What biaxial strain in the (100) plane puts the strain normal to the plane of Ru2SnPb3O9 (P4/mmm) at 0.85 %? Within 0.20 % is good enough. We try settings one by one with PET-OMat-S in UPET 0.3.1. Runs are possible at -2, -1, +1 and +2 %. That's the full list.

We start at +1 %. That gives -0.87 %. So far the value is too low. We know that a crystal that is stretched in a plane usually gets thinner across it. So the next setting is -1 %. It gives 0.97 %. This one is within the tolerance. So we are finished. It took two runs. Interpolated between the runs, the setting for exactly 0.85 % is about -0.87 %.